### A screen of antimony-doped crystals for a chosen substitution energy

Goal: a substitution energy of 0.958 eV, within 0.100 eV. Candidates: 14 antimony-doped crystals. Method: PBE in the unnamed plane-wave code, one candidate per run.

Earlier calculations give the distance to the site's neighbours of each candidate:

\begin{tabular}{lrrr}
\hline
candidate & crystal structure & defect & mean distance to neighbours (Å) \\
\hline
Si3Ge3N8 & Cc & Sb-doped, cell of 28 atoms & 2.073 \\
SiGe2Sn3N8 & Pm & Sb-doped, cell of 42 atoms & 2.052 \\
TiSiO4 & P2 & Sb-doped, cell of 36 atoms & 1.977 \\
Ge2Sn3C & P3m1 & Sb-doped, cell of 24 atoms & 2.665 \\
Zn2Cd2SiGeS8 & C2/m & Sb-doped, cell of 56 atoms & 2.646 \\
TiSi & Pnma & Sb-doped, cell of 32 atoms & 2.711 \\
Ta2SiGe & Imm2 & Sb-doped, cell of 32 atoms & 2.962 \\
BaSrPd4As4 & C2/m & Sb-doped, cell of 30 atoms & 2.765 \\
Si5Ge3 & P-43m & Sb-doped, cell of 64 atoms & 2.593 \\
GeSn & R-3m & Sb-doped, cell of 28 atoms & 2.813 \\
SiGe2Pb & R3m & Sb-doped, cell of 28 atoms & 2.809 \\
AlInHgSe2S2 & C2 & Sb-doped, cell of 35 atoms & 2.753 \\
ZnSiAs2 & R3m & Sb-doped, cell of 28 atoms & 2.710 \\
Li2MgBi & P4/mmm & Sb-doped, cell of 32 atoms & 3.060 \\
\hline
\end{tabular}

In antimony-doped crystals, distance to the site's neighbours and substitution energy mostly move in opposite directions: a larger distance to the site's neighbours goes with a lower substitution energy. Earlier results show this, and we use it here.

For Sb-doped Ge2Sn3C, the first candidate, the substitution energy is 0.232 eV. The result is below the target. Next: a crystal with a smaller distance to the site's neighbours, namely Sb-doped Zn2Cd2SiGeS8 (2.646 Å). Result: 0.168 eV. Sb-doped Zn2Cd2SiGeS8 breaks the rule of thumb. Its result moved away from the target. Clearly distance to the site's neighbours is not the only factor. We go on. Since the result is too low, we choose a crystal with a smaller distance to the site's neighbours. This is Sb-doped Si5Ge3, at 2.593 Å. Its result is 0.975 eV. The result is within the tolerance of the target. We have found the crystal.